The longitudinal speed of sound of Cu3Pt (Cu3Au type) depends on the pressure. Runs with PBEsol in VASP are used to find where it comes to 4.77 km/s, within 0.01 km/s. Runs can only be done at 0, 1.5, 3 and 4.5 GPa. Nothing in between is available.

At 0 GPa, the first calculation yields 4.65 km/s. Run 1 was at an end of the available range. The value was too low. The search continues on the one remaining side. Setting 3 GPa gives 4.77 km/s. The target of 4.77 km/s is met within the tolerance, and the search finishes after two runs.